Candidates: 15 crystals of space group P1. Target: a band gap of 1.393 eV, within 0.100 eV. Method PBEsol, code VASP 6.6.1, one candidate per run. Candidates and their volume per atom, from prior calculations:

| candidate | volume per atom (Å³) |
|---|---|
| MgZnCd2Se4 | 26.2 |
| Si3Ge5 | 19.6 |
| K4Zn3CdO6 | 15.6 |
| Al4Cu4TeSe3S4 | 20.3 |
| MgZnCd2TeSe3 | 27.6 |
| Hg2GeSnAsP3 | 24.3 |
| Al5InAs2P4 | 22.0 |
| AlGaIn2Se6 | 26.9 |
| SiGe10Pb | 21.1 |
| Cs2BiSbO4 | 23.7 |
| Al3Ga2InN6 | 11.5 |
| AlAgTeS | 24.9 |
| ZrSi2GeO8 | 17.2 |
| Mg3CdSi2Ge2N8 | 11.5 |
| ZnCu2SnTe3S | 25.6 |

Trend from earlier results, limited to crystals of space group P1: larger volume per atom, mostly smaller band gap. Candidates are picked accordingly.

The search starts with AlGaIn2Se6, which gives 0.771 eV. This is too low, so the next candidate has a smaller volume per atom: Hg2GeSnAsP3, with 24.3 Å³. It gives 0.000 eV. Hg2GeSnAsP3 does not follow the rule of thumb: its result moved away from the target. Other factors besides volume per atom play a part. Since the value is below the target, a candidate with a smaller volume per atom follows: ZrSi2GeO8, at 17.2 Å³. Result: 4.525 eV. Linear estimate: volume per atom about 22.1 Å³. Nearest remaining candidate: Al5InAs2P4, at 22.0 Å³. Result: 1.344 eV. This is the crystal that was looked for, after four runs.